### Finding a crystal with a target effective hole mass among crystals that contain phosphorus

Which of 11 crystals that contain phosphorus has an effective hole mass of 0.10 mₑ, within 0.01 mₑ? The effective hole mass is computed one candidate at a time with vdW-DF-C09 in SIESTA. Here are the candidates with their band gap, taken from earlier calculations:

\begin{tabular}{lr}
\hline
candidate & band gap (eV) \\
\hline
Al3As2P (P3m1) & 1.395 \\
AlIn2AsP2 (I-4m2) & 0.912 \\
GaIn4P5 (I-4) & 0.718 \\
AlPSe4 (I-4) & 0.937 \\
InP (zinc blende) & 0.508 \\
GaBP2 (R3m) & 0.403 \\
GaP (wurtzite) & 1.270 \\
SrZn2P2 (P-3m1) & 0.864 \\
Ga5As2P3 (R3m) & 0.872 \\
Al7InAs3P5 (Cm) & 1.409 \\
Al6SbAsP4 (C222) & 1.129 \\
\hline
\end{tabular}

For crystals that contain phosphorus, previous calculations show band gap and effective hole mass mostly rising together: a larger band gap, a larger effective hole mass. The choice follows from that. First candidate AlIn2AsP2, result 0.16 mₑ. Above the target. A smaller band gap is tried with GaIn4P5 (0.718 eV), which gives 0.13 mₑ. By a linear estimate the target needs a band gap of about 0.524 eV. I ran InP (0.508 eV), the nearest remaining, and got 0.10 mₑ. That is the one, so no further candidates need to be checked.